Which of 11 crystals of three elements has an effective electron mass of 0.319 mₑ, within 0.020 mₑ? The effective electron mass is calculated with LDA in GPAW 26.7.0 for one candidate at a time. The crystal structures used in these calculations had previously been relaxed with r2SCAN+D3(BJ).

For each candidate, the minimum direct gap is known from earlier calculations and is given below.

```
candidate  structure  minimum direct gap (eV)
WTeSe         P6_3mc                     1.28
Sn5Se7S3        P3m1                     0.85
Ga3InS4         P3m1                     1.10
In3Se2S           Cm                     0.36
WSeS           P-3m1                     1.65
Ga4TeSe3        P2/m                     0.52
SrSnBr4       P4/nmm                     2.68
SbSBr           Pnma                     1.67
BaPbF4        P4/nmm                     3.98
HfSeS           P2/m                     0.64
AuBiCl4         Cmmm                     0.75
```

Among crystals of three elements, a larger minimum direct gap mostly goes with a larger effective electron mass, according to earlier results. The search makes use of this.

First, In3Se2S is calculated, giving an effective electron mass of 0.084 mₑ. This result is too low, so the next candidate has a larger minimum direct gap: WSeS, with 1.65 eV. It gives 0.524 mₑ. A straight line through the previous two results reaches the target at a minimum direct gap of about 1.05 eV. Calculating Ga3InS4, the closest remaining candidate at 1.10 eV, gives 0.171 mₑ. The last two results, joined by a straight line, point to a minimum direct gap of about 1.33 eV. WTeSe, with 1.28 eV, is the closest remaining candidate and gives 0.465 mₑ. Taken together with the rule that guided the search, the results so far place the minimum direct gap of the wanted crystal between 1.10 eV and 1.28 eV. None of the untried candidates has a minimum direct gap in that interval, so the search ends here after four runs. The closest result was that of WTeSe, at 0.465 mₑ.